The density of HfS2 (CdI2 type) as a function of pressure: locating a target value

At which pressure does HfS2 (CdI2 type) reach a density of 6.918 g/cm³, within 0.040 g/cm³? We determine this by r2SCAN+rVV10 calculations with VASP. The runs can only be carried out at the following settings: 0, 2, 4 and 8 GPa.

We begin with 4 GPa, which yields 6.574 g/cm³.

Known from physics: pressure raises the density. With the current value too low, the search moves to 8 GPa and obtains 6.931 g/cm³. This lies within the tolerance around the target of 6.918 g/cm³, so the search ends after two runs.